# Which biaxial strain in the (0001) plane yields the wanted band gap in HgS (P3_221)

At what biaxial strain in the (0001) plane does the band gap of HgS (P3_221) reach 0.76 eV, within 0.01 eV? Calculations with revPBE+D3(BJ) in CP2K 2026.2 answer this. Calculations can be done for -3, -2, -1 and 0 % and for no other setting.

A first calculation at 0 % gives 0.91 eV.

The result is too high, and the first run sat at the edge of the range. So only one direction is left. Running -2 % gives 0.81 eV.

By a linear estimate, the target lies at about -3.0 %. The closest available setting is -3 %, and it gives 0.76 eV.

The target is 0.76 eV, and this result lies within the tolerance. We stop here.